I look for a density of 5.64 g/cm³, within 0.10 g/cm³, among 16 crystals that contain boron. Each candidate is calculated separately with PET-OMat-S in UPET 0.3.1.

The table gives the known mean atomic mass of every candidate.

| candidate | mean atomic mass (u) |
|---|---|
| Al2GaBN4 (Aem2) | 24 |
| GaB2PN2 (Cm) | 25 |
| LaCo2B2 (I4/mmm) | 56 |
| AlBN2 (P3m1) | 16 |
| AlB3As2P2 (Cm) | 34 |
| AlBN2 (P4/mmm) | 16 |
| Sc2GaBN4 (Pm) | 28 |
| In4BSb5 (Cm) | 108 |
| Fe2NiPdB2 (Cm) | 50 |
| Ga3B2SbAs3N3 (P31m) | 52 |
| In2BSb2P (P3m1) | 86 |
| GaBBi4Sb2 (P3m1) | 145 |
| In4BAs2P3 (R3m) | 71 |
| Sc2Al4GaBN8 (I-4m2) | 24 |
| LaMgBN (P4/nmm) | 47 |
| Al3Ga4BAs4N4 (P3m1) | 45 |

Previous results for crystals that contain boron link mean atomic mass and density. Those with a higher mean atomic mass mostly have a higher density, and I choose on that basis.

I begin with GaB2PN2 and get a density of 3.10 g/cm³.

Too low a result was obtained, and the next candidate, In2BSb2P, was picked for its higher mean atomic mass of 86 u. Its result is 5.35 g/cm³.

A straight line through the last two results puts the target at a mean atomic mass of about 94 u. Of those left, In4BSb5 comes nearest, at 108 u. It gives 5.58 g/cm³.

This crystal meets the target. Done after three runs.